The density of Ba4As2O (I4/mmm) as a function of biaxial strain in the (100) plane

The question for Ba4As2O (I4/mmm) is at which biaxial strain in the (100) plane its density reaches 4.883 g/cm³, within 0.008 g/cm³. We answer it with SevenNet-l3i5 calculations in SevenNet 0.13.0. Runs exist for 0, +0.8, +1.6 and +2.4 % and for no other settings, so the question has to be answered on this grid.

The first run, at +2.4 %, gives 4.828 g/cm³. As stretching a crystal usually lowers its density, and the present value is too low, the search moves towards +1.6 %. With this setting we obtain 4.883 g/cm³. Since this lies within the tolerance, no further runs are needed. In total the search took two runs.